**In2Au (antifluorite): the pressure that gives a chosen electron–phonon coupling constant**

Goal: the pressure at which the electron–phonon coupling constant of In2Au (antifluorite) reaches 0.37, within 0.01. Calculations use r2SCAN in the unnamed plane-wave code. Calculations can be done for 0, 2, 4 and 8 GPa and for no other settings.

First setting 0 GPa. The value comes out as 0.41. Run one was at an extreme setting. The value was above the target. Only one direction is left to search. 2 GPa was tried next. Result: 0.37. The value is within the tolerance. The target was 0.37. Runs made: two runs.